For V2O5 (single layer), the biaxial strain in its plane was sought at which the band gap equals 1.620 eV, within 0.007 eV. The answer was obtained from PBE calculations in GPAW 26.7.0. Runs can only be carried out at the following settings: -0.75, 0, +0.75 and +1.5 %.

The first run, at +0.75 %, gave 1.512 eV. Too low a value was obtained, and one run does not show which way to go. A second run at +1.5 % gave 1.483 eV.

This moved away from the target, and the next run was made on the other side, at 0 %. It gave 1.562 eV. By a linear estimate through the last two runs, about -1.10 % would be needed. At -0.75 %, the nearest setting available, 1.622 eV was obtained. The tolerance is met by this value, so the search was concluded.